Which of 10 crystals that contain tin has an elastic constant C12 of 116 GPa, within 6 GPa? To answer this, candidates are calculated one after another using r2SCAN in the unnamed plane-wave code.

Earlier calculations give the following values of mean nearest-neighbour distance for the candidates.

| candidate | mean nearest-neighbour distance (Å) |
|---|---|
| GeSnO4 (P-42_1m) | 1.919 |
| SnN (rock salt) | 2.427 |
| GeSnPb4 (P3m1) | 2.848 |
| TiCo2Sn (Heusler) | 2.623 |
| Cu3Pd3Sn2 (P-6m2) | 2.697 |
| Rb2SnCl6 (Fm-3m) | 2.704 |
| YTiSn (P4/nmm) | 2.973 |
| Mg2SiSnO6 (R3) | 1.877 |
| Ni2AuSn (Heusler) | 2.656 |
| AgSn2 (fluorite) | 2.915 |

The choice is guided by earlier results for crystals that contain tin, in which a larger mean nearest-neighbour distance usually accompanies a lower elastic constant C12.

1. Rb2SnCl6 is taken first, and its elastic constant C12 is 10 GPa.
2. The value falls short of the target, so the next candidate should have a smaller mean nearest-neighbour distance. GeSnO4, at 1.919 Å, gives 174 GPa.
3. With the value above the target, a candidate with a larger mean nearest-neighbour distance is needed, and SnN (2.427 Å) gives 119 GPa.

With this the search is complete after three runs: this is the crystal required.